Among 8 crystals that contain zirconium, I searched for one with a Debye temperature within 9.0 K of 402.5 K, calculating the candidates one at a time with PET-OMAD-S in UPET.

Earlier calculations give the mean nearest-neighbour distance of all candidates, as listed below.

```
candidate      structure  mean nearest-neighbour distance (Å)
ZrPtSi      half-Heusler                               2.6303
ZrTi2WN2            Amm2                               2.0622
ZrTaMoSi6             P2                               2.5594
ZrTaV4        I2_12_12_1                               2.6225
MgZrH6              R-3m                               1.9552
Zr5HfAl2N2          Amm2                               2.3706
ZrBe                C2/m                               2.4844
ZrIn3N4            Pm-3m                               2.3271
```

For crystals that contain zirconium, earlier results indicate that a larger mean nearest-neighbour distance mostly goes with a smaller value of Debye temperature, and I chose the candidates with this in mind.

My first calculation was for ZrIn3N4. The result is 478.7 K.

That is too high, so I turned next to a crystal with a larger mean nearest-neighbour distance: Zr5HfAl2N2, whose mean nearest-neighbour distance is 2.3706 Å. It gives 424.6 K.

Too high, so I looked for a larger mean nearest-neighbour distance and took ZrBe (2.4844 Å). The result is 399.3 K.

So this is the crystal that the search was meant to find, reached after three runs.